Matching a required maximum zone-centre phonon frequency without LO shift within a set of crystals that contain yttrium

The search covers 14 crystals that contain yttrium and stops at one whose maximum zone-centre phonon frequency without LO shift is 393.2 cm⁻¹, within 20.0 cm⁻¹. Calculations use PET-OMAD-S in UPET, one candidate per run.

The table below gives the known mean atomic mass for every candidate.

```
candidate  structure  mean atomic mass (u)
YSc4InN6          Cm                  39.0
YScAlN3           Cm                  33.8
YGa5N6          P2/m                  43.5
Y2GaP3         P-6m2                  56.7
YPd2Si2       I4/mmm                  71.6
Y2Sc3N5       I4/mmm                  38.3
Cs2NaYF6       Fm-3m                  49.2
Rb3Y2P3         R-3m                  65.9
Y3Ga2InN6       P3m1                  50.4
Y3Mg2Zn        P-3m1                  63.5
Y2Sc2GaN5       C2/m                  40.7
Y5Bi3       P6_3/mcm                 133.9
Y3SnC          Pm-3m                  79.5
YS         rock salt                  60.5
```

The choice of candidate follows a trend from earlier results for crystals that contain yttrium: where the mean atomic mass is higher, the maximum zone-centre phonon frequency without LO shift is mostly lower.

Calculation of Y3Ga2InN6 comes first and gives 661.6 cm⁻¹.

The result lies above the target. Next is Y3SnC, whose mean atomic mass of 79.5 u is higher, and the calculation gives 401.4 cm⁻¹.

The result is close enough to the target, and the search stops at this crystal.